**The maximum zone-centre phonon frequency without LO shift we want: a search through crystals that contain hafnium**

The question is which of 12 crystals that contain hafnium has a maximum zone-centre phonon frequency without LO shift of 460.4 cm⁻¹, within 20.0 cm⁻¹. I calculate the maximum zone-centre phonon frequency without LO shift with PET-OMat-S in UPET, one candidate at a time.

Each candidate's mean atomic mass, already known beforehand, is in the table below.

```
candidate	mean atomic mass (u)
HfNi2PtSi4 (Pm)	75.41
HfC (rock salt)	95.25
HfO2 (P4_2/nmc)	70.16
HfAlCu (half-Heusler)	89.67
HfO2 (Pca2_1)	70.16
HfNb2CN2 (Imm2)	67.39
Hf2VNiSi4 (Pm)	72.37
ZrHf3O8 (C222)	62.89
HfTi2WO8 (Cmm2)	48.84
HfCr2N3 (I4/mmm)	54.08
Zr2HfNi3 (Amm2)	89.50
ZrHf2MoO8 (Pmm2)	56.01
```

Earlier results for crystals that contain hafnium show that those with a higher mean atomic mass mostly have a lower maximum zone-centre phonon frequency without LO shift, and I use that to guide the choice. The first candidate is HfAlCu, with a maximum zone-centre phonon frequency without LO shift of 282.5 cm⁻¹. Too low, so I move to a lower mean atomic mass. Hf2VNiSi4 has 72.37 u and comes out at 459.4 cm⁻¹. That is within the tolerance, so this is the crystal the search was for.